The task: find the pressure that gives ZnCdSeS (Pmm2) a density of 5.05 g/cm³, within 0.01 g/cm³. We use PET-MAD-S 1.6 in UPET. Only the settings 0, 0.5, 1 and 1.5 GPa are available for a run, and the search stays within them.

The search begins at 0 GPa, which gives 5.01 g/cm³.

At this point the value is too low. The next run uses 0.5 GPa, because pressure raises the density, and it gives 5.05 g/cm³. This lies within the tolerance, so the search stops after two runs.